The aim is to identify which of 9 crystals of space group P-4m2 has a formation energy of -2.42 eV/atom, within 0.08 eV/atom. The formation energy is calculated for one candidate at a time, using SevenNet-l3i5 in SevenNet.

The table below gives the known mean atomic mass of every candidate.

```
candidate     mean atomic mass (u)
Fe2Co3Ni3                     58.1
CdPbP2                        95.4
Ca6As2Br3Cl3                  52.6
TiAlAs2                       56.2
TiFeNi3Pd3                    74.9
Al2O3                         20.4
Bi2TeCl2O                    105.4
Li2VSe2                       44.6
AlGaIn2As4                    78.3
```

For crystals of space group P-4m2, previous results indicate that the formation energy is mostly higher where the mean atomic mass is higher. The next candidate is chosen on this basis. The first calculation is carried out for Bi2TeCl2O and yields a formation energy of -0.43 eV/atom. The value lies above the target. The search therefore moves to Li2VSe2, whose mean atomic mass of 44.6 u is lower, and obtains -0.84 eV/atom. As the result is too high, a candidate with a lower mean atomic mass is taken next. For Al2O3 (20.4 u), the calculation gives -2.37 eV/atom. With this result the search is complete after three runs. The crystal matches -2.42 eV/atom within the tolerance.